Search among 11 crystals that contain tantalum for one with a formation energy of -1.3205 eV/atom, with a tolerance of 0.1000 eV/atom. The formation energy of each candidate is calculated in turn, with r2SCAN in the unnamed plane-wave code. From earlier runs, the mean nearest-neighbour distance of each candidate is as follows.

```
candidate  structure  mean nearest-neighbour distance (Å)
TiTaAlW        F-43m                               2.7628
Li2TaNbO6        R-3                               1.9834
KNaTa2Se6     P4/mmm                               2.7409
Ta2NbCN2          Pm                               2.0886
Ta2Al5Cu      P4/mmm                               2.6899
Ta2NbPO10       Pmm2                               1.8001
Ta2VCN2           Pm                               2.0589
TiTa3           Cmmm                               2.8435
Sc2TaVO8         I-4                               1.8679
Ta2NbN3         Amm2                               2.2188
HfTaCN        P4/mmm                               2.2423
```

Within crystals that contain tantalum, earlier results mostly pair a larger mean nearest-neighbour distance with a higher formation energy. The selection follows this. Ta2NbPO10 is calculated first and gives -2.5378 eV/atom. Too low. Next is Ta2NbN3, which has a larger mean nearest-neighbour distance (2.2188 Å), giving -1.3363 eV/atom. This is the crystal we were looking for, so the search stops here.